I looked for the biaxial strain in the (001) plane that brings the c-axis product of resistivity and mean free path of Ag (fcc) to 8.304 ×10⁻¹⁶ Ω m², within 0.008 ×10⁻¹⁶ Ω m², using LDA in SIESTA. Only -1.5, -0.75, +0.75 and +1.5 % are available as settings for the runs, so intermediate values can't be checked directly.

First run: −0.75 %, giving 8.164 ×10⁻¹⁶ Ω m².
Too low. With only one point it isn't clear which way to move, so I tried +1.5 % next and got 8.304 ×10⁻¹⁶ Ω m².
This one is inside the tolerance, which ends the search.